The ionisation energy is to be 8.2 eV, within 0.1 eV, for one of 13 sheets that contain chlorine. Candidates are calculated singly with PBE+D3(BJ), using the unnamed code.

Earlier calculations give the band gap of each candidate, listed below.

```
candidate                     form  band gap (eV)
CdCl2                     2 layers           3.76
LuYCl6                    4 layers           4.73
LiBiBr2Cl2            single layer           3.05
MgCdCl4                   3 layers           4.04
Re3Se4Cl                  2 layers           1.11
NaNbCl6                   2 layers           2.29
NiCl2                     3 layers           1.08
AlCl3                     3 layers           5.24
GaTeCl                single layer           2.31
PdPtCl4                   2 layers           1.07
Zr2TiSnN4Cl4              2 layers           1.35
CuCl2                 single layer           0.24
MgCl2         parallel, Cl over Cl           5.94
```

Earlier results for sheets that contain chlorine show that those with a larger band gap mostly have a higher ionisation energy. This guides the choice. Candidate 1 is Re3Se4Cl, with an ionisation energy of 6.3 eV. The result is too low, so a crystal with a larger band gap comes next: AlCl3, with a band gap of 5.24 eV. It gives 7.8 eV. Too low. We therefore take MgCl2, whose band gap is larger (5.94 eV), and obtain 8.2 eV. We have found the crystal matching 8.2 eV, after three runs.